At which pressure does the lattice parameter a of ScTaSb2Cl2 (P2/m) reach 6.4938 Å, within 0.0200 Å? I answered this with PBE+D3(BJ) calculations in the unnamed plane-wave code. Runs are possible at 0, 2, 4, 6 and 8 GPa and at no other settings.

I started at 4 GPa, which gives 6.3093 Å. The result so far is too low. Since pressure usually shortens the lattice parameters, I moved to 0 GPa, which gives 6.4995 Å.

The target of 6.4938 Å is met within the tolerance, and the search stops. Interpolated between runs, 6.4938 Å falls at roughly 0.12 GPa.